The question here is at which pressure the density of ZnCdSn2O4 (Imm2) reaches 6.839 g/cm³, within 0.040 g/cm³. We answer it with r2SCAN+D3(BJ) calculations in VASP. The available settings are 0, 1.5, 3 and 6 GPa, and no others can be run.

Our first run is at 0 GPa, with a result of 6.051 g/cm³.
Given that pressure raises the density, and with the last value too low, the search moves on to 1.5 GPa. That run gives 6.314 g/cm³.
Right direction, but still short of the target. We continue to 3 GPa and get 6.521 g/cm³.
A linear estimate from the last two runs gives about 5.3 GPa. The nearest setting we can use is 6 GPa, and it gives 6.856 g/cm³.
With that, the result is inside the tolerance and no further runs are needed.